# The pressure at which NiICl (R3m) attains a given minimum optical phonon frequency

The question is at which pressure the minimum optical phonon frequency of NiICl (R3m) reaches 118.1 cm⁻¹, within 0.7 cm⁻¹. Calculations with PBE+D3(BJ) in GPAW answer it. Calculations are available only at 0, 1, 2 and 4 GPa.

Starting at 2 GPa, the result is 116.5 cm⁻¹.

The value falls short of the target, and the way to go is not yet known. A run at 4 GPa gives 119.8 cm⁻¹. The search ends without a match. The settings 2 GPa and 4 GPa are neighbours whose results bracket the target of 118.1 cm⁻¹, though both miss the tolerance. The closest result is that of 2 GPa, at 116.5 cm⁻¹, and a linear estimate puts the target at about 3.0 GPa.